Screening crystals of space group P2/m for a target formation energy

We search 12 crystals of space group P2/m for a formation energy of -1.074 eV/atom, allowing a deviation of 0.050 eV/atom. The calculations, one candidate at a time, use LDA in SIESTA.

Before starting, we gather the mean nearest-neighbour distance of each candidate from earlier calculations in the following table.

| candidate | mean nearest-neighbour distance (Å) |
|---|---|
| NbMoS4 | 2.419 |
| HfTaC2 | 2.227 |
| ZrTaC2 | 2.237 |
| TiTaC2 | 2.151 |
| HfSn3O8 | 2.058 |
| TaBiSe4 | 2.617 |
| Ti3Al2Cu | 2.677 |
| ScSbTeSe2 | 2.735 |
| TaMoSe4 | 2.557 |
| HfPtSe2S2 | 2.475 |
| SnPbPBr | 2.891 |
| TiNb7N8 | 2.148 |

The choice of candidates is guided by earlier results for crystals of space group P2/m, in which a larger mean nearest-neighbour distance mostly comes with a higher formation energy.

The calculation for TaBiSe4, our first candidate, yields -0.499 eV/atom. Because the value is above the target, we look for a smaller mean nearest-neighbour distance and take NbMoS4 (2.419 Å). Its result is -1.080 eV/atom. This crystal is therefore the one we were looking for, and the search ends here.